Bi4Sb2Te9 (single layer): setting the lattice parameter b by changing the share of Te replaced by S

At which share of Te replaced by S does the lattice parameter b of Bi4Sb2Te9 (single layer) reach 21.950 Å, within 0.090 Å? Calculations with PBEsol in the unnamed plane-wave code answer this. Only the values 0, 22.2, 66.7, 88.9 and 100 % can be sampled in the calculations.

The first run, at 88.9 %, gives 20.693 Å. Too low so far. To find the direction, a second run is made at 22.2 %, giving 21.973 Å. This result lies close enough to the target of 21.950 Å. The search stops after two runs. Interpolation between the runs gives about 23.4 % for a value of exactly 21.950 Å.